We look for a surface energy of 1.77 J/m², within 0.09 J/m², among 13 films with (11-20) faces. One crystal is calculated at a time. The method is SevenNet-l3i5, and the program is SevenNet. The following values of the mean nearest-neighbour distance were calculated earlier. There is one per candidate.

| candidate | crystal structure | film | mean nearest-neighbour distance (Å) |
|---|---|---|---|
| TiNbC(11-20) | P3m1 | 6.2 Å | 2.0582 |
| SrAlGe(11-20) | P-6m2 | 6.4 Å | 2.7700 |
| PbClF(11-20) | P6_3/mmc | 8.5 Å | 2.5166 |
| In3Sb2As(11-20) | P3m1 | 6.8 Å | 2.7709 |
| Co6Cu(11-20) | R-3m | 4.9 Å | 2.3446 |
| SnGeSiC(11-20) | R3m | 11.2 Å | 2.0538 |
| AlB2Sb2As(11-20) | P3m1 | 3.8 Å | 2.1714 |
| ScInO3(11-20) | R3c | 5.4 Å | 2.0490 |
| CoNiAs2(11-20) | P-3m1 | 5.4 Å | 2.3142 |
| LiAlO2(11-20) | R-3m | 5.7 Å | 1.8607 |
| SnPbSe2(11-20) | R-3m | 13.0 Å | 2.8470 |
| ZrSiC2(11-20) | R3m | 8.2 Å | 1.9525 |
| ZrWN2(11-20) | P-6m2 | 5.5 Å | 2.0471 |

For films with (11-20) faces, earlier data link mean nearest-neighbour distance and surface energy in opposite directions. A larger mean nearest-neighbour distance mostly comes with a lower surface energy. The search follows this link.

The first crystal tried is ZrWN2(11-20), with a surface energy of 0.63 J/m². The value is too low. The next crystal, LiAlO2(11-20), has a smaller mean nearest-neighbour distance of 1.8607 Å. The result is 1.80 J/m². This crystal reaches 1.77 J/m² within the tolerance. The search stops here.